The task is to pick, from 10 crystals that contain cadmium, one with a band gap of 1.611 eV, allowing 0.050 eV either way. The band gap of each candidate is calculated with AM05 in SIESTA 5.4.2, one at a time. The mean atomic mass is already known for every candidate and is listed in the table below.

<table>
<tr><th>candidate</th><th>mean atomic mass (u)</th></tr>
<tr><td>CdS (wurtzite)</td><td>72.2</td></tr>
<tr><td>Zn2CdHgS4 (Cm)</td><td>71.5</td></tr>
<tr><td>Zn2CdS3 (P3m1)</td><td>56.6</td></tr>
<tr><td>CdSe (NiAs type)</td><td>95.7</td></tr>
<tr><td>Cd2AuPtPb2 (F222)</td><td>171.9</td></tr>
<tr><td>ZnCd2Te3 (Cmc2_1)</td><td>112.2</td></tr>
<tr><td>ZnCd3O4 (P-43m)</td><td>58.3</td></tr>
<tr><td>CaCdAu2 (Heusler)</td><td>136.6</td></tr>
<tr><td>Rb2CdPbCl6 (P4/mmm)</td><td>70.3</td></tr>
<tr><td>CaCd2 (I4/mmm)</td><td>88.3</td></tr>
</table>

Our choice was guided by earlier results for crystals that contain cadmium, which show that those with a higher mean atomic mass mostly have a smaller band gap.

The first candidate is CdS, and its band gap comes out as 1.344 eV. Since we are below the target, we look for a lower mean atomic mass. For Zn2CdS3 it is 56.6 u, and the result is 1.633 eV. With this result the crystal meets the requirement, and the search stops.